Tuning the minimum direct gap of BN (wurtzite) through the pressure

To see where the minimum direct gap of BN (wurtzite) comes to 9.039 eV within 0.006 eV, I varied the pressure and calculated each case with r2SCAN in VASP. Runs are possible only at 0, 2.5, 5, 7.5 and 10 GPa.

The first calculation was at 0 GPa. It came out at 8.954 eV. The value from my first run was too low, and that run had used the last setting available in that direction. That left one side only, so I tried 5 GPa and got 9.019 eV.

The last two runs, joined by a straight line, point to about 6.5 GPa. I went with 7.5 GPa, the closest I could do, which gave 9.050 eV. I could not find a setting within the tolerance. The target, 9.039 eV, lies between what I got for 5 GPa and for 7.5 GPa, which are next to each other in the list. 7.5 GPa is closer, with 9.050 eV, and linear interpolation suggests the target would be reached near 6.6 GPa.